Band gap of WPCl (single layer) as a function of biaxial strain in its plane

Which biaxial strain in its plane gives WPCl (single layer) a band gap of 0.77 eV, within 0.01 eV? Runs with PBE in Quantum ESPRESSO settle it. The available settings are 0, +1, +2 and +4 %, and no others can be run.

Starting at +1 % gives 0.72 eV. That is too low, and one run does not show which way to go. A second run at +2 % gives 0.66 eV. A linear estimate from the last two runs puts the target near +0.2 %. The closest setting, 0 %, gives 0.77 eV. The result lies within the tolerance, so no further run is needed.